This entry finds the biaxial strain in the (0001) plane at which the density of Mn2TeSe (P-6m2) reaches 6.040 g/cm³, within 0.020 g/cm³. Calculations with PBE in GPAW supply each value. Only the settings -2.4, -1.2, 0, +1.2 and +2.4 % are available for this search.

Starting at 0 %, the calculation gives 6.224 g/cm³. So far the result is too high, and stretching a crystal usually lowers its density. The next run therefore uses +2.4 % and yields 6.053 g/cm³. This meets the target of 6.040 g/cm³ within the tolerance, so no further run follows.